The target is an ionisation energy of 4.99 eV, within 0.06 eV, among 11 films with (010) faces that contain selenium. Calculations with LDA in GPAW were done for one candidate at a time.

For each of the candidates, the band gap is known from previous calculations. These values are given below.

```
candidate	crystal structure	film	band gap (eV)
BiSeI(010)	Pnma	4.2 Å	1.7
Sb4Te3Se3(010)	Cm	4.1 Å	1.2
Bi3SbTe5Se(010)	Cm	8.6 Å	0.3
PdPtSe2S2(010)	P2_1/c	5.6 Å	0.2
MgZn2SeS2(010)	–	12 Å, Se at the surface	2.1
SiSe2O6(010)	P2_1/c	6.5 Å	2.5
LiSbSe2(010)	Cm	8.4 Å	0.2
ZnHg2Te2Se(010)	–	13 Å, Se at the surface	0.4
Pt3Se4S2(010)	Cm	3.7 Å	0.2
ZnCd2SeS2(010)	Cm	4.0 Å	2.1
Sc2GeTe3Se(010)	Imm2	5.7 Å	0.3
```

For films with (010) faces that contain selenium, earlier results suggest that a larger band gap usually goes with a higher ionisation energy. This trend helped to decide which candidate to try next. The first candidate is ZnCd2SeS2(010), and its ionisation energy comes out as 6.02 eV. The value is above the target, so the next candidate has a smaller band gap. This is Sb4Te3Se3(010) (1.2 eV), which gives 5.00 eV. This is within the tolerance, so this crystal is the one that was being looked for.